The task is to identify which of 14 crystals of two elements has a maximum zone-centre phonon frequency without LO shift within 20.0 cm⁻¹ of 460.7 cm⁻¹, calculating the maximum zone-centre phonon frequency without LO shift with optB88-vdW in CP2K for one candidate at a time.

Earlier calculations give the volume per atom of each candidate, listed below.

<table>
<tr><th>candidate</th><th>structure</th><th>volume per atom (Å³)</th></tr>
<tr><td>ZrN</td><td>rock salt</td><td>12.271</td></tr>
<tr><td>WTe2</td><td>P6_3/mmc</td><td>27.160</td></tr>
<tr><td>GeO2</td><td>rutile</td><td>9.785</td></tr>
<tr><td>TaS2</td><td>P6_3/mmc</td><td>19.679</td></tr>
<tr><td>Ag3P</td><td>ReO3 type</td><td>28.567</td></tr>
<tr><td>WSi2</td><td>I4/mmm</td><td>13.789</td></tr>
<tr><td>AlN</td><td>rock salt</td><td>8.388</td></tr>
<tr><td>TaN</td><td>zinc blende</td><td>13.331</td></tr>
<tr><td>YIn</td><td>CsCl type</td><td>26.566</td></tr>
<tr><td>NbSi</td><td>Cmmm</td><td>16.168</td></tr>
<tr><td>WSe2</td><td>P6_3/mmc</td><td>21.322</td></tr>
<tr><td>VN</td><td>WC type</td><td>8.664</td></tr>
<tr><td>YH2</td><td>fluorite</td><td>11.511</td></tr>
<tr><td>SrAl2</td><td>cubic Laves</td><td>23.809</td></tr>
</table>

For crystals of two elements, earlier results indicate that the maximum zone-centre phonon frequency without LO shift is mostly lower where the volume per atom is larger. The choice of candidates follows this trend.

Candidate 1, TaN, yields 361.9 cm⁻¹. To bring the value up, YH2 is chosen for its smaller volume per atom of 11.511 Å³. It yields 1131.0 cm⁻¹. Above target, so the search moves to ZrN, with a larger volume per atom (12.271 Å³), and obtains 473.5 cm⁻¹. This is the crystal the search was looking for.